Finding among crystals that contain magnesium a crystal with a target formation energy

The exercise asked which of 14 crystals that contain magnesium had a formation energy of -1.001 eV/atom, within 0.090 eV/atom. The formation energy was calculated with PBEsol in SIESTA, one candidate at a time. The table below lists the volume per atom of each candidate, taken from earlier calculations.

<table>
<tr><th>candidate</th><th>volume per atom (Å³)</th></tr>
<tr><td>Mg2ZnCd2Hg3Te8 (Cm)</td><td>33.7</td></tr>
<tr><td>MgCd3O4 (Cmmm)</td><td>12.1</td></tr>
<tr><td>MgAg (Cmcm)</td><td>18.3</td></tr>
<tr><td>MgZn2O3 (P-3m1)</td><td>9.6</td></tr>
<tr><td>Mg2MoC2F (P-6m2)</td><td>12.3</td></tr>
<tr><td>MgGeN2 (R-3m)</td><td>9.7</td></tr>
<tr><td>Mg4AlSb (R-3m)</td><td>25.3</td></tr>
<tr><td>MgZnCdSnO4 (Pmmm)</td><td>12.5</td></tr>
<tr><td>Mg2CdAu (Heusler)</td><td>18.6</td></tr>
<tr><td>Mg2SeS (I-42d)</td><td>24.8</td></tr>
<tr><td>MgSnO3 (R-3)</td><td>11.6</td></tr>
<tr><td>MgGeSbAs (I2_12_12_1)</td><td>28.3</td></tr>
<tr><td>Li2MgPb (Heusler)</td><td>19.4</td></tr>
<tr><td>Mg3Zn2O5 (Immm)</td><td>9.5</td></tr>
</table>

The choice was guided by earlier results for crystals that contain magnesium: among them, a larger volume per atom mostly came with a higher formation energy.

1. The first candidate was MgCd3O4, whose formation energy came out as -1.674 eV/atom.
2. The last value fell short of the target, so MgAg, with its larger volume per atom of 18.3 Å³, was calculated next, giving -0.182 eV/atom.
3. Treating the last two results as lying on a straight line suggested a volume per atom of about 14.9 Å³, so MgZnCdSnO4, with 12.5 Å³, was calculated next, yielding -1.458 eV/atom.

After three runs, the search was stopped. The results gathered and the guiding rule placed the volume per atom of the wanted crystal between 12.5 Å³ and 18.3 Å³, but no remaining candidate had a value there. Of the crystals computed, MgZnCdSnO4 came closest, with -1.458 eV/atom.